## Which of the crystals of three elements has the wanted mean nearest-neighbour distance?

Here the question was which of 9 crystals of three elements reaches a mean nearest-neighbour distance of 2.171 Å, to within 0.040 Å. The candidates were done one after another with HSE06 in VASP. What we did know from the start is the mean atomic mass of each crystal:

| candidate | structure | mean atomic mass (u) |
|---|---|---|
| Al2TeSe2 | P1 | 68 |
| Zn3SnO | Pm-3m | 66 |
| ZnSiN2 | R-3m | 30 |
| CsZnSb | P-6m2 | 107 |
| MgCdTe2 | P-4m2 | 98 |
| HfZnN2 | I4_1/amd | 68 |
| CaPb2O5 | C2/c | 67 |
| CsNa2Sb | Heusler | 75 |
| SrZrO3 | R-3c | 45 |

The choice is guided by earlier results for crystals of three elements: in those, a higher mean atomic mass mostly came with a larger mean nearest-neighbour distance.

I started with Al2TeSe2, which gives 2.411 Å.

The result is above the target. I therefore moved to a crystal with a lower mean atomic mass, namely Zn3SnO (66 u), which gives 2.329 Å.

The value is too high. Going to a lower mean atomic mass leads to SrZrO3 at 45 u, which gives 2.179 Å.

That is close enough to 2.171 Å, so the search stops with this crystal.